The task is to set the thickness of a film with (11-20) faces so that the mean nearest-neighbour distance of ZnSiN2 (P3m1) is 1.761 Å, give or take 0.001 Å. We use PBE calculations in the unnamed plane-wave code. The runs are limited to 4.6, 7.7, 10.7 and 13.8 Å.

The first result, at 10.7 Å, is 1.775 Å.

The result is too high. One run is not enough to show the direction. So we also run at 13.8 Å, which gives 1.777 Å.

That step was in the wrong direction. The next run is at 7.7 Å, on the opposite side. The result is 1.773 Å.

The direction was right, but the step was too small. A run at 4.6 Å, further along, gives 1.761 Å.

This is within the tolerance of the target, so the search ends.